Setting the density of TaAs (NiAs type) by varying the share of As replaced by P

Using PET-OMAD-S in UPET 0.3.1, we search for the share of As replaced by P at which the density of TaAs (NiAs type) equals 11.58 g/cm³, give or take 0.05 g/cm³. Calculations are available only at 0, 33.3, 50, 83.3 and 100 %, so the answer has to be one of these settings.

Starting at 100 %, we find 11.43 g/cm³. 83.3 % comes next, because the first run sat at an extreme of the range and fell short. It gives 11.61 g/cm³. We have thus reached 11.58 g/cm³ within the tolerance, and the search finishes here.